Setting the band gap of CS2 (P4_2/mnm) by biaxial strain in the (001) plane

The question is at which biaxial strain in the (001) plane the band gap of CS2 (P4_2/mnm) reaches 6.016 eV, within 0.009 eV. I answered it with DD-RSH-CAM calculations in VASP 6.6.1. The geometries come from an earlier relaxation with HSE06+D3. That is not the method behind the values here. The runs are limited to 0, +0.75, +1.5 and +2.25 %.

Starting at 0 %, I got 5.877 eV.

My first run sat at the very end of the available settings. Its value came out too low. So the search can only move in one direction. I ran +1.5 % next. The result is 6.011 eV.

That is within the tolerance, so the search stops here.